## Finding the uniaxial strain along z that gives Nb (bcc) a chosen volume per atom

The aim here is a volume per atom of 17.62 Å³ for Nb (bcc), to within 0.04 Å³, by adjusting the uniaxial strain along z. Each trial is a calculation with PBE in the unnamed code. Only the following settings can be computed: -3, -2.5, -2, -1.5, -1, -0.5, 0, +0.5, +1, +1.5, +2, +2.5 and +3 %.

The search opens at 0 %, with a result of 18.16 Å³. It is known that stretching a crystal usually gives it more volume. Because the result obtained so far is too high, the next run uses −1 %, and it yields 17.97 Å³.

If the result changed in a straight line, the target would lie at about −2.84 %. The run at −3 %, the nearest available setting, gives 17.61 Å³. This result is within the tolerance, which brings the search to an end.